Setting the mean nearest-neighbour distance of Li8HfO6 (R-3) by biaxial strain in the (0001) plane

The aim is to find the biaxial strain in the (0001) plane at which Li8HfO6 (R-3) has a mean nearest-neighbour distance of 1.9357 Å to within 0.0020 Å, using PBEsol in Quantum ESPRESSO. The settings open to us are limited to -0.8, 0, +0.8 and +1.6 %.

A first calculation at 0 % yields 1.9245 Å. The value so far is too low. Since stretching a crystal usually moves its atoms apart, the next run uses +0.8 %, which gives 1.9348 Å. This is close enough to 1.9357 Å, and the search ends after two runs.